**A target density among crystals that contain vanadium**

Among 14 crystals that contain vanadium, I looked for one with a density of 5.5 g/cm³, within 0.2 g/cm³. I calculated the density with PBE in CP2K, one candidate at a time. For all candidates the mean atomic mass was known beforehand, as listed here.

\begin{tabular}{lrr}
\hline
candidate & structure & mean atomic mass (u) \\
\hline
V2SeS & P-6m2 & 53 \\
TiV2WGe8 & C222 & 76 \\
TaV2C3 & P-6m2 & 53 \\
TaVSi2 & R-3m & 72 \\
LuYV2O8 & I-4 & 41 \\
ZrVF6 & Fm-3m & 32 \\
VWSi2 & Pmmm & 73 \\
Zr3VCN3 & Amm2 & 47 \\
VMo3 & Cmmm & 85 \\
VGeSnC & Pmm2 & 64 \\
BiVO4 & Cmmm & 54 \\
VWC2 & Pmm2 & 65 \\
TiTaV2Si8 & C222 & 46 \\
V3RuO6 & R3m & 35 \\
\hline
\end{tabular}

The choice of candidates follows earlier results for crystals that contain vanadium: there, those whose mean atomic mass is higher mostly have a density that is higher as well.

The search began with TaVSi2, which gave a density of 7.6 g/cm³. The value lies above the target, so I went on to V2SeS, whose mean atomic mass is lower (53 u). It gave 6.1 g/cm³. From a linear estimate through the last two results, the target lies near a mean atomic mass of 45 u. The closest remaining candidate is TiTaV2Si8, at 46 u. It gave 5.6 g/cm³. Since this result is within the tolerance, I stopped here. This is the crystal the search was for.